# Picking one of the sheets that contain indium by its ionisation energy

The target is an ionisation energy of 6.483 eV, with a tolerance of 0.090 eV. There are 11 sheets that contain indium to choose from. We calculate them one at a time, with LDA in CP2K.

We already know the mean nearest-neighbour distance for every candidate from earlier calculations. Here they are.

| candidate | form | mean nearest-neighbour distance (Å) |
|---|---|---|
| GaIn2S3 | single layer | 2.37 |
| InI3 | single layer | 2.90 |
| In2Sb2Te3Se3 | single layer | 2.78 |
| InBr3 | single layer | 2.67 |
| GaIn5Se6 | single layer | 2.56 |
| InSe | turned 180°, Se over In | 2.63 |
| InTe | turned 180°, Te over Te | 2.78 |
| Ga5InTe6 | single layer | 2.55 |
| GaIn5Te6 | single layer | 2.71 |
| In2TeSe | single layer | 2.71 |
| InCl3 | single layer | 2.51 |

Earlier results for sheets that contain indium show a trend. Those with a larger mean nearest-neighbour distance mostly have a lower ionisation energy. We use this to guide our choice. We start with In2Sb2Te3Se3. The calculation gives 5.226 eV. This result is too low. So we pick a crystal with a smaller mean nearest-neighbour distance. We choose GaIn5Se6, whose mean nearest-neighbour distance is 2.56 Å. It gives 5.866 eV. The result is below what we want. We turn to Ga5InTe6, which has a smaller mean nearest-neighbour distance of 2.55 Å. Its calculation gives 5.471 eV. With Ga5InTe6, we got further from the target. The rule of thumb did not work here. Other things besides the mean nearest-neighbour distance matter. The search goes on. Since the value is too low, we choose GaIn2S3, whose mean nearest-neighbour distance is smaller at 2.37 Å. The result is 6.478 eV. Here we have found the crystal we were looking for. No more candidates need checking.